**Tuning the band gap of NaBiS2 (I4_1/amd) by varying the biaxial strain in the (001) plane**

To find the biaxial strain in the (001) plane at which NaBiS2 (I4_1/amd) has a band gap of 0.751 eV (within 0.004 eV), I ran PBEsol calculations in VASP. Calculations can only be done at -2, -1, 0, +1 and +2 %.

Starting at -2 %, the result is 0.719 eV.

The opening run was at the limit of the settings and gave too low a value. All other settings are therefore on the same side, and -1 % came next. It returned 0.750 eV. This is close enough to 0.751 eV, and the search ends after two runs.